This search determines the shear strain between [11-20] and [1-100] that brings the minimum direct gap of Li8SiO6 (P6_3cm) to 4.588 eV (tolerance 0.004 eV). Each run is a WC calculation in SIESTA 5.4.2. Before the property calculations, each structure was relaxed with PBEsol. Runs are available only at 0, +1.5, +3 and +4.5 %.

We begin at +3 % and obtain 4.538 eV. This is too low, and one run does not show which way to go, so a second run is made at +4.5 %. It gives 4.508 eV. From the last two runs, a straight line places the target at roughly +0.5 %, so the nearest available setting, 0 %, is run next and gives 4.588 eV. This is within the tolerance, and the search ends.